The aim here is to find the biaxial strain in the (001) plane at which the volume per atom of Fe7Co5Ni2 (P2/m) reaches 11.398 Å³, within 0.010 Å³. This is done with calculations using PET-OMat-S in UPET. Calculations can only be carried out at the following settings: -1, 0, +1 and +2 %.

The search starts at 0 %, where the result is 11.464 Å³.

The current result is too high. From physics it is known that stretching a crystal usually gives it more volume. Following this, the next run used −1 % and gave 11.404 Å³.

Since this lies within the tolerance, no further runs are needed.